Search among crystals that contain aluminium for a target formation energy

The question is which of 12 crystals that contain aluminium has a formation energy of -1.1237 eV/atom, within 0.0500 eV/atom. The formation energy is calculated with LDA in VASP 6.6.1, one candidate at a time.

The table lists the known mean atomic mass of each candidate.

```
candidate    structure  mean atomic mass (u)
Al6NiRu          P-6m2                  40.2
AlGa3SbN3         P3m1                  50.0
Al4TeSe2S          R3m                  53.2
Al3B3Sb5P         P3m1                  62.8
AlIn4SbAsP3         Pm                  77.6
AlGa2N3         P6_3mc                  34.7
Al5AsP4            R3m                  33.4
YSc6AlN8            Pm                  31.1
Al5InPN5          P3m1                  29.2
AlB2As3           P3m1                  45.6
Al5Ga2            C2/m                  39.2
GaAlSb2            R3m                  85.1
```

Earlier results cover crystals that contain aluminium. Within this group, the formation energy is mostly higher when the mean atomic mass is higher. This trend guides the next choice.

The first candidate is Al6NiRu. Its formation energy comes out as -0.4413 eV/atom. Too high. The next pick is Al5InPN5, whose mean atomic mass is lower, at 29.2 u. It gives -1.2843 eV/atom. A straight line through the last two results puts the target at a mean atomic mass of about 31.3 u. Among those left, YSc6AlN8 comes nearest, at 31.1 u. It gives -2.1173 eV/atom. YSc6AlN8 did not bring the result closer. The mean atomic mass is only a rough guide. Since the value is too low, AlGa2N3 follows. Its mean atomic mass of 34.7 u is higher. The calculation gives -1.1162 eV/atom. This crystal is the one sought. The search ends after four runs.